In4SbAsP2 (Pmm2): finding the share of In replaced by Al that gives a chosen lattice parameter a

We seek the share of In replaced by Al at which the lattice parameter a of In4SbAsP2 (Pmm2) comes to 4.227 Å, within 0.020 Å. Each run is a calculation with PET-OMat-S in UPET. The available runs are limited to 0, 25, 50, 75 and 100 %.

Starting at 75 %, we obtain 4.122 Å. The result lies below the target. A single run cannot reveal the trend, so the next run is at 100 %. The value there is 4.055 Å. The last two runs define a straight line. It meets the target at roughly 36 %, so the next run is at 25 %. The value is 4.308 Å. A straight line through the last two runs reaches the target at about 49 %. The nearest available setting is 50 %, and it gives 4.225 Å. This lies within the tolerance. The search ends here.